**Matching a required maximum atomic spin moment within films that contain samarium**

Which of 9 films that contain samarium has a maximum atomic spin moment of 5.814 μB, within 0.020 μB? The maximum atomic spin moment is calculated with PBEsol in VASP 6.6.1, one candidate at a time.

The table gives the mean nearest-neighbour distance of every candidate from earlier calculations.

| candidate | crystal structure | film | mean nearest-neighbour distance (Å) |
|---|---|---|---|
| LaSm(0001) | – | 12 Å, Sm at the surface | 3.6416 |
| SmS(001) | rock salt | 5.7 Å | 2.8164 |
| Sm2Y(001) | – | 8 Å, Sm at the surface | 3.5152 |
| Sm2TeO2(101) | I4/mmm | 3.8 Å | 2.3538 |
| RbSmTe2(11-20) | R-3m | 4.6 Å | 3.1583 |
| RbSmS2(11-20) | R-3m | 6.2 Å | 2.8346 |
| SmRuSi(100) | P4/nmm | 4.2 Å | 2.4968 |
| SmCd(110) | CsCl type | 5.4 Å | 3.1898 |
| Sm2SbO2(101) | I4/mmm | 3.7 Å | 2.3834 |

For films that contain samarium, earlier results link a larger mean nearest-neighbour distance to a larger maximum atomic spin moment in most cases. The choice follows this rule. First candidate: SmS(001). Its maximum atomic spin moment comes out as 5.540 μB. The result lies below the target, so SmCd(110) is tried next, as its mean nearest-neighbour distance is larger (3.1898 Å). It gives 5.621 μB. The value falls short of the target, so the next candidate has a larger mean nearest-neighbour distance. Sm2Y(001), at 3.5152 Å, gives 5.728 μB. The value lies below the target, so LaSm(0001) is chosen for its larger mean nearest-neighbour distance, 3.6416 Å. It yields 5.802 μB. This meets the target within the tolerance, so the search ends here with this crystal.